I want the density of Ni3Bi4 (C2/m) to come to 11.16 g/cm³, within 0.01 g/cm³, and I search for the biaxial strain in the (001) plane that achieves this with PBE calculations in VASP. You can choose among 0, +1, +2 and +3 %, since these are the settings at which runs can be done.

Starting at +1 %, I obtain 11.07 g/cm³.

The current result is too low. I use the fact that stretching a crystal usually lowers its density to choose the side, and run 0 %. The result is 11.16 g/cm³.

This meets the target of 11.16 g/cm³ within the tolerance, and the search stops.